Calculations with PBEsol in Quantum ESPRESSO are used to find which of 10 crystals that contain potassium has a formation energy of -2.5059 eV/atom. Candidates are taken one by one, and a deviation of up to 0.1000 eV/atom is accepted. The volume per atom of each candidate is known from earlier calculations:

| candidate | structure | volume per atom (Å³) |
|---|---|---|
| KYO2 | R-3m | 15.684 |
| KLaF4 | P-6m2 | 13.606 |
| KH | rock salt | 21.672 |
| KCdSb | P6_3mc | 38.109 |
| KCaNbPbO6 | F-43m | 13.698 |
| KCaNbSnO6 | F-43m | 12.861 |
| KHf2BiO6 | Amm2 | 13.912 |
| KHfTiBiO6 | F-43m | 12.584 |
| KTaO3 | Cmcm | 19.734 |
| KAgWCl6 | F-43m | 23.726 |

Previous results for crystals that contain potassium suggest a link: a larger volume per atom mostly comes with a higher formation energy. The choice of candidates follows this. For a start, KYO2 is taken. Its formation energy is -2.8381 eV/atom. Since the value is too low, KH is chosen next for its larger volume per atom, 21.672 Å³. It gives -0.2288 eV/atom. That is too high, so the next candidate has a smaller volume per atom: KTaO3, with 19.734 Å³. It gives -2.5021 eV/atom. This is the crystal the search was aiming for.